For CdGeAsN (P3m1), the question is which pressure gives a lattice parameter c of 6.322 Å within 0.003 Å. Each run is a PBEsol calculation in VASP. Calculations are available only at 0, 1, 2 and 3 GPa.

Starting at 0 GPa, the run gives 6.345 Å. So far the value is too high. It is known that pressure usually shortens the lattice parameters. Accordingly 2 GPa is tried next and yields 6.298 Å. By linear estimate from the last two runs, the target lies near 1.0 GPa. The run at 1 GPa, the closest setting available, gives 6.321 Å. This is within the tolerance of the target, and the search ends after three runs.